Among 14 crystals of the CsCl type, one is sought whose density equals 9.16 g/cm³ within 0.40 g/cm³. The candidates are calculated one after the other with SevenNet-0 in SevenNet. The mean atomic mass is known for every candidate and is given in the following table.

| candidate | mean atomic mass (u) |
|---|---|
| InPd | 110.6 |
| LiCu | 35.2 |
| CrFe | 53.9 |
| LuIr | 183.6 |
| TaW | 182.4 |
| GaNi | 64.2 |
| TaMo | 138.4 |
| TiPt | 121.5 |
| MnCo | 56.9 |
| NbW | 138.4 |
| FeCo | 57.4 |
| LuAu | 186.0 |
| ZrRu | 96.1 |
| MgRh | 63.6 |

Among crystals of the CsCl type, a higher mean atomic mass has in earlier results mostly gone with a higher density, and the search is guided accordingly.

The first crystal calculated is TaMo, with a result of 13.58 g/cm³. To lower the result, the search moves to a lower mean atomic mass: MgRh, with 63.6 u, gives 6.90 g/cm³. The last two results suggest, by a linear estimate, a mean atomic mass of about 88.9 u. ZrRu is closest among those left, at 96.1 u. It yields 9.03 g/cm³. The result matches the target of 9.16 g/cm³ within the tolerance, so this crystal is the one looked for, found after three runs.